The aim was to find the pressure at which the lattice parameter c of RuGeSe4 (Cmmm) reached 3.926 Å, within 0.001 Å. Calculations with PBE in VASP were used to answer this. Calculations could be carried out only at 0, 0.5, 1 and 2 GPa.

A first calculation was made at 1 GPa. The result was 3.933 Å. The run left the value too high. As pressure usually shortens the lattice parameters, the setting was moved to 2 GPa, and the result was 3.926 Å. With the result within the tolerance around the target of 3.926 Å, the search was complete after two runs.